**Which biaxial strain in the (010) plane puts the density of TiRuO4 (P2_1/c) where I want it**

I am searching for the biaxial strain in the (010) plane that brings the density of TiRuO4 (P2_1/c) to 5.960 g/cm³, within 0.010 g/cm³. Each run is a MACE-MPA-0 calculation in MACE 0.3.16. The settings open to me are -3, -2, -1 and 0 %, and nothing else.

The first run, at 0 %, gives 5.898 g/cm³. Result is too low. From physics, stretching a crystal usually lowers its density. Next I ran −2 %, and it gave 6.030 g/cm³.

A straight line through the last two runs reaches the target at about −0.9 %. The nearest setting available is −1 %, which gives 5.963 g/cm³. That matches 5.960 g/cm³ within tolerance. Done.